For MgCdSeS (P3m1), we search for the share of Mg replaced by Hg that yields a band gap of 1.658 eV within 0.080 eV, running PBEsol calculations in GPAW 26.7.0. We restrict the runs to 0, 25, 50, 75 and 100 %, and no intermediate settings are computed.

The search starts at 75 %, where the result is 0.313 eV. This is too low, and a single run does not show which way to go, so a second run follows at 25 %. It gives 1.168 eV. The last step helps but does not reach the target. Moving on to 0 % yields 1.614 eV. The value now falls within the tolerance, which ends the search after three runs.